For Y3BePS4 (P-43m), the aim is to find the biaxial strain in the (001) plane at which the mean nearest-neighbour distance comes to 2.370 Å within 0.002 Å. Calculations with PBE, carried out in GPAW 26.7.0, settle the matter. Only the settings -4.5, -3, -1.5 and 0 % are open to calculation, which means that the value in question has to be located within this fixed set.

A first calculation at -4.5 % yields 2.348 Å. It is known that stretching a crystal usually moves its atoms apart. With the current value too low, this fixes the side on which the search must continue, and the run with -3 % returned 2.358 Å. On a linear estimate based on the last two runs the target lies at roughly -1.2 %. Of the settings available, -1.5 % comes closest, and there the result is 2.370 Å. The value is within the tolerance, so the search stops at this point.